The aim was to find which of 9 films with (010) faces had an ionisation energy of 4.498 eV, within 0.050 eV. The ionisation energy was calculated with r2SCAN+D4 in the unnamed plane-wave code for one candidate at a time. The following table records the band gap of the candidates, taken from calculations made earlier.

| candidate | crystal structure | film | band gap (eV) |
|---|---|---|---|
| ZnBe3TeSe2S(010) | Cm | 3.8 Å | 2.25 |
| AlGaAsP(010) | Cm | 11.8 Å | 1.37 |
| ZnCd3O4(010) | C2/m | 4.9 Å | 0.24 |
| AlGaIn2P4(010) | Cm | 10.0 Å | 1.38 |
| Li3Al2GaO6(010) | C2/m | 8.5 Å | 4.11 |
| Mg2Zn3Te5(010) | R3m | 8.7 Å | 2.73 |
| SrZnO2(010) | Pnma | 6.6 Å | 2.09 |
| CsCN(010) | Amm2 | 17.2 Å | 4.73 |
| Ga4CdBi4S(010) | R3m | 8.9 Å | 0.74 |

Earlier results for films with (010) faces showed that those with a larger band gap mostly had a higher ionisation energy, and this guided the choice of candidates.

The first candidate was Li3Al2GaO6(010), whose ionisation energy came out as 6.272 eV.

Being too high, the result led to the choice of Ga4CdBi4S(010), a crystal with a smaller band gap of 0.74 eV, which yielded 4.490 eV.

With this result the search was complete, as the crystal met the target.